For GaInP2 (P3m1), a band gap of 0.560 eV is wanted, within 0.007 eV. The shear strain between [11-20] and [1-100] that gives it is found from PBEsol calculations in VASP 6.6.1. Only the settings 0, +1.5, +3 and +4.5 % are available for runs.

The search is started at 0 %. The result is 0.607 eV.

Too high a value was returned by the first run. That run had been made at an extreme setting. For this reason the remaining candidates all lie on one side, and +1.5 % is taken next. The result is 0.561 eV. The tolerance is met, so no further runs are needed.